Search over share of F replaced by H for a target density in La4N3F3 (P2/m)

This search looks for the share of F replaced by H that brings the density of La4N3F3 (P2/m) to 6.206 g/cm³ within 0.020 g/cm³. All runs use PBEsol in Quantum ESPRESSO. The available settings were limited to 0, 33.3, 66.7 and 100 %.

A first run is made at 66.7 % and gives 6.141 g/cm³. This is too low, and one run does not show which way to go, so a second run is made at 100 %. It gives 5.933 g/cm³. The last step went the wrong way, so the next run is at 33.3 %, on the other side. It gives 6.253 g/cm³. No available setting reaches the target of 6.206 g/cm³ within the tolerance. It lies between the results for the neighbouring settings 33.3 % and 66.7 %, but neither comes close enough. The closest is 33.3 %, with 6.253 g/cm³, and a straight line between the two results reaches 6.206 g/cm³ at about 47 %.